The task is to find the strain along [001] under uniaxial stress at which the minimum direct gap of Ge2N2O (Cmc2_1) reaches 2.761 eV, within 0.010 eV. Each run is a PBEsol calculation in GPAW 26.7.0. These calculations start from structures relaxed with another method, PBE. The workflow accepts -1.2, 0, +1.2 and +2.4 % as settings and no others.

The search starts at +1.2 %, where the result is 2.635 eV. With one result too low and no direction known, the next run goes to 0 %. It gives 2.706 eV.

The last two runs define a straight line that meets the target at about -0.9 %. The nearest possible setting, -1.2 %, yields 2.756 eV. That lies within the tolerance, which ends the search.